## Finding a target effective hole mass among crystals that contain indium

Candidates are 11 crystals that contain indium. Want effective hole mass at 0.31 mₑ, within 0.01 mₑ. PBE+D3 in CP2K 2026.2, one at a time. Band gap of the candidates, from earlier calculations:

| candidate | band gap (eV) |
|---|---|
| In2SeS (P-6m2) | 0.367 |
| Al2In3As4P (R3m) | 0.308 |
| Al5In2As5P2 (R3m) | 0.848 |
| Li2GaInO4 (P-3m1) | 2.036 |
| Zn4In2CuAgSe8 (Amm2) | 0.321 |
| GaInS2 (R3m) | 0.829 |
| AlGaInAs3 (Cm) | 0.403 |
| AlGa2InP4 (P-4m2) | 1.354 |
| AlInP2 (Pmc2_1) | 1.547 |
| Al3InP4 (P-43m) | 1.810 |
| LiIn2AgTe4 (I-4) | 0.779 |

For crystals that contain indium, a larger band gap mostly goes with a larger effective hole mass. That is from earlier results. We use it to pick the next candidate.

Began with Zn4In2CuAgSe8, which gives 0.13 mₑ. Under target, so larger band gap next. Candidate LiIn2AgTe4, band gap 0.779 eV. Result: 0.21 mₑ. Linear estimate for band gap: 1.352 eV. AlGa2InP4 is closest among those left, with 1.354 eV. Value 0.22 mₑ. This is below the target, so a crystal with a larger band gap is next: AlInP2, with 1.547 eV. It gives 0.31 mₑ. This crystal is the one we wanted. Search done after four runs.